**Effective electron mass across crystals that contain gallium: finding a crystal with a set value**

The task is to find, among 10 crystals that contain gallium, a crystal whose effective electron mass is 0.26 mₑ within 0.02 mₑ. Each candidate is computed in turn with PBEsol in FLEUR MaX-R8.1. The crystal structures used here had previously been relaxed with HSE06.

Earlier calculations give the following values of band gap for the candidates.

```
candidate	structure	band gap (eV)
Ga2CuPS2	I-4m2	0.4
LaYGa2O6	R32	3.9
GaAgO2	R-3m	0.6
YGaO3	cubic perovskite	2.7
ZnAlGaSiAs4	I-4	1.1
LaGaO3	cubic perovskite	3.3
GaBN2	P-4m2	3.0
LiGaO2	R-3m	2.8
NaGaO2	R-3m	1.2
LuGaO3	cubic perovskite	3.0
```

Here we rely on earlier results for crystals that contain gallium, in which a larger band gap mostly goes together with a larger effective electron mass. To start, we take Ga2CuPS2, which gives 0.11 mₑ. To bring the value up, the next candidate has a larger band gap: ZnAlGaSiAs4 (1.1 eV). It returns 0.07 mₑ. The value for ZnAlGaSiAs4 went the wrong way, which shows that band gap alone does not decide the outcome. We go on. To bring the value up, the next candidate has a larger band gap: YGaO3 (2.7 eV). It returns 0.48 mₑ. To bring the value down, NaGaO2 is calculated (band gap 1.2 eV, smaller): 0.25 mₑ. Since this crystal meets the target, the search is complete after four runs.